Which of 10 crystals of two elements has a minimum direct gap of 4.411 eV, within 0.200 eV? To answer this, the minimum direct gap was calculated one candidate at a time using vdW-DF-cx in SIESTA.

The following table summarises the mean nearest-neighbour distance of each candidate as known from earlier calculations.

```
candidate          mean nearest-neighbour distance (Å)
Se2C (Pnma)                                     1.7331
InS (C2/m)                                      2.5621
ZnSe (wurtzite)                                 2.4722
SiC (zinc blende)                               1.9009
BaS (NiAs type)                                 3.1981
BP (wurtzite)                                   1.9737
BeTe (wurtzite)                                 2.4410
AlF3 (ReO3 type)                                1.8175
MgF2 (P6_3/mmc)                                 1.9540
SiC (R3m)                                       1.8997
```

The choice of candidates was guided by earlier results for crystals of two elements, which show that those with a larger mean nearest-neighbour distance mostly have a smaller minimum direct gap.

The first calculation was done for AlF3, and the result is 8.330 eV. The value is above the target, so the search moves to a candidate with a larger mean nearest-neighbour distance. This is InS, whose mean nearest-neighbour distance is 2.5621 Å, and it gives 1.131 eV. The value is below the target, so the search moves to a candidate with a smaller mean nearest-neighbour distance. This is SiC (zinc blende), whose mean nearest-neighbour distance is 1.9009 Å, and it gives 4.493 eV. This meets the target of 4.411 eV within the tolerance, so the search ends with this crystal after three runs.